At what pressure does the density of BeS (wurtzite) come to 2.41 g/cm³, within 0.02 g/cm³? Calculations with PBEsol in VASP answer this. The computed data cover only the settings 0, 5, 10 and 20 GPa.

Run one, at 10 GPa, gives 2.62 g/cm³. The result is too high, and because pressure raises the density, the correction points toward 5 GPa. The run there gives 2.52 g/cm³.

By a straight line through the two latest runs, the target lies at about -0.5 GPa, so 0 GPa is next, giving 2.40 g/cm³. This meets the target within the tolerance and concludes the search.